Out of 12 films with (110) faces that contain molybdenum, the aim was to find one with a density of states near the Fermi level of 0.724 states/eV per atom, allowing 0.030 states/eV per atom. Candidates were calculated one after another with r2SCAN in the unnamed code. Before the search, we gathered the mean nearest-neighbour distance of each candidate from earlier calculations:

```json
[
  {"candidate": "CoMo2S4(110)", "crystal structure": "C2/m", "film": "9.2 Å", "mean nearest-neighbour distance (Å)": 2.29},
  {"candidate": "TiNb2Mo3(110)", "crystal structure": "P4/mmm", "film": "4.5 Å", "mean nearest-neighbour distance (Å)": 2.60},
  {"candidate": "Ru2Mo(110)", "crystal structure": "C2/m", "film": "7.8 Å", "mean nearest-neighbour distance (Å)": 2.51},
  {"candidate": "Ta5CoMo4(110)", "crystal structure": "P4/mmm", "film": "6.8 Å", "mean nearest-neighbour distance (Å)": 2.69},
  {"candidate": "MoB4(110)", "crystal structure": "Immm", "film": "10.1 Å", "mean nearest-neighbour distance (Å)": 1.83},
  {"candidate": "MoSiGe(110)", "crystal structure": "I4mm", "film": "11.6 Å", "mean nearest-neighbour distance (Å)": 2.56},
  {"candidate": "TaNb4Mo5(110)", "crystal structure": "P4/mmm", "film": "6.8 Å", "mean nearest-neighbour distance (Å)": 2.74},
  {"candidate": "TiMo6(110)", "crystal structure": "C2/m", "film": "8.6 Å", "mean nearest-neighbour distance (Å)": 2.58},
  {"candidate": "WMoN2(110)", "crystal structure": "Pmm2", "film": "9.1 Å", "mean nearest-neighbour distance (Å)": 2.09},
  {"candidate": "Ta10CoPtMo8(110)", "crystal structure": "–", "film": "9 Å, Pt at the surface", "mean nearest-neighbour distance (Å)": 2.68},
  {"candidate": "Ta3WMo2(110)", "crystal structure": "P4/mmm", "film": "9.0 Å", "mean nearest-neighbour distance (Å)": 2.73},
  {"candidate": "Fe3Co5Mo2(110)", "crystal structure": "–", "film": "10 Å, Mo at the surface", "mean nearest-neighbour distance (Å)": 2.40}
]
```

For films with (110) faces that contain molybdenum, earlier results indicated that a larger mean nearest-neighbour distance mostly went with a higher density of states near the Fermi level. We used this to choose among the candidates.

We began with MoSiGe(110) and obtained 0.436 states/eV per atom. The last value fell short of the target, so TaNb4Mo5(110), with its larger mean nearest-neighbour distance of 2.74 Å, was calculated next, giving 1.113 states/eV per atom. The last value exceeded the target, so TiMo6(110), with its smaller mean nearest-neighbour distance of 2.58 Å, was calculated next, giving 0.864 states/eV per atom. After three runs, the search was stopped. The results gathered and the guiding rule placed the mean nearest-neighbour distance of the wanted crystal between 2.56 Å and 2.58 Å, but no remaining candidate had a value there. Of the crystals computed, TiMo6(110) came closest, with 0.864 states/eV per atom.